Calculations with rev-vdW-DF2 in Quantum ESPRESSO 7.5 are used to find out which share of Sn replaced by Ge brings the lattice parameter b of Sn4AsS2Cl (Pm) to 3.961 Å, to within 0.006 Å. Only a fixed set of settings is available for the runs, namely 0, 25, 50, 75 and 100 %.

The value at 0 %, the first setting tried, is 4.086 Å. Since the first result was too high and it came from the setting at the very end of the range, the search had to move in the only direction left. This led to 25 %, which gave 3.972 Å. The result is closer but still short of the target, so the next run is at 75 %, further in the same direction. It gives 3.887 Å. Since the target falls between the values at 25 % and 75 %, a run is made at 50 %, which lies in between. This gives 3.943 Å. The target of 3.961 Å lies between the results for 25 % and 50 %, which are neighbouring settings, but neither result is within the tolerance. The closest is 25 %, with 3.972 Å. A straight line between the two results reaches the target at about 34 %.